**Finding the pressure that gives CoPd (R-3m) a target volume per atom**

This search asks at which pressure the volume per atom of CoPd (R-3m) reaches 12.57 Å³, within 0.02 Å³. PBEsol calculations in VASP 6.6.1 answer it. The data set contains runs at 0, 1.5, 3, 4.5 and 6 GPa only.

We start at 0 GPa and obtain 12.73 Å³. The value so far is too high. Since pressure lowers the volume per atom, the search moves to 3 GPa, which gives 12.56 Å³. With this result inside the tolerance, the search is complete. Interpolating the results, we estimate that exactly 12.57 Å³ occurs at about 2.82 GPa.